The search covers 14 crystals of three elements. Goal: a maximum zone-centre phonon frequency without LO shift of 1053.60 cm⁻¹, within 20.00 cm⁻¹. Each candidate is run separately with rigid-ion Morse in LAMMPS. For each candidate, earlier calculations have already given the mean nearest-neighbour distance:

| candidate | structure | mean nearest-neighbour distance (Å) |
|---|---|---|
| Sr2TiO4 | I4/mmm | 2.12 |
| MgZnO2 | P-6m2 | 2.01 |
| MgZnO2 | R3m | 1.97 |
| ZrGe2O6 | C222 | 1.75 |
| Mg2Zn5O7 | R3m | 1.97 |
| Al2CoO4 | spinel | 1.92 |
| TiSiO4 | P321 | 1.68 |
| SiGeO4 | Pmn2_1 | 1.83 |
| Ca3Zr2O7 | I4/mmm | 2.16 |
| CaZn5O6 | P3m1 | 1.97 |
| Mg2GeO4 | P-3m1 | 1.82 |
| ZrGe3O8 | P2/m | 1.89 |
| Mg4ZnO5 | C2/m | 2.11 |
| Sc2ZrO5 | Cmc2_1 | 2.07 |

The choice rests on earlier results for crystals of three elements. There, the maximum zone-centre phonon frequency without LO shift is mostly lower where the mean nearest-neighbour distance is larger. A first run on MgZnO2 (R3m) returns a maximum zone-centre phonon frequency without LO shift of 647.47 cm⁻¹. To bring the value up, the next candidate has a smaller mean nearest-neighbour distance: TiSiO4 (1.68 Å). It returns 1064.23 cm⁻¹. That matches 1053.60 cm⁻¹ within the tolerance, so this is the crystal.